Selecting from single layers that contain selenium by effective electron mass

Which of 8 single layers that contain selenium has an effective electron mass of 0.197 mₑ within 0.020 mₑ? The effective electron mass is calculated with optB88-vdW in CP2K, one candidate at a time. Before the calculations, each structure was relaxed with PBE+D3(BJ).

The table lists the minimum direct gap of each candidate from previous calculations.

```
candidate     minimum direct gap (eV)
BiSbTe2Se                        1.21
GaInTeSe                         1.24
HfSn2Se6                         0.87
WMoTeSe3                         1.37
Bi2Sb2Te4SeS                     1.08
In3Se2S                          1.71
Ga2TeSe                          1.22
WMo2Se4S2                        1.63
```

Among single layers that contain selenium, a larger minimum direct gap has mostly gone with a larger effective electron mass in earlier results. The choice is guided by this.

Ga2TeSe comes first and gives 0.154 mₑ. The value falls short of the target, so GaInTeSe, with a larger minimum direct gap of 1.24 eV, comes next and gives 0.187 mₑ. This crystal matches the target of 0.197 mₑ within tolerance and is the one sought, found after two runs.